For TiO2 (P4_2/mnm), the question is which biaxial strain in the (001) plane yields a maximum zone-centre phonon frequency without LO shift of 765 cm⁻¹ within 2 cm⁻¹. Calculations with revPBE, carried out in the unnamed plane-wave code, provide the answer. It should be kept in mind that the calculations were restricted to -1, -0.5, 0, +0.5 and +1 %.

We begin at 0 %, where the calculation yields 755 cm⁻¹. The value is too low, but with only one point the direction is unclear. A run at +0.5 % gives 747 cm⁻¹. A straight line through the last two runs reaches the target at about -0.62 %. The nearest available setting is -0.5 %, which gives 764 cm⁻¹. With the result now inside the tolerance, the search ends. It required three runs in all.